This section seeks the pressure that brings the lattice parameter a of BaTaTe3 (P6_3/mmc) to 7.4899 Å within 0.0100 Å, using a series of PBEsol calculations in GPAW. The set of settings at which calculations were possible is limited to 0, 1.5, 3 and 4.5 GPa.

The first calculation, at 0 GPa, gives 7.6522 Å.
The value obtained so far is too high. Since pressure usually shortens the lattice parameters, the next run uses 1.5 GPa, which gives 7.5664 Å.
A straight line through the last two results reaches the target at about 2.8 GPa. The nearest available setting is 3 GPa, which gives 7.4949 Å.
The result is therefore within the tolerance, and the search concludes.

For reference, the table below lists every run discussed so far, arranged in the order of execution.

```
pressure (GPa)   a (Å)
0               7.6522
1.5             7.5664
3               7.4949
```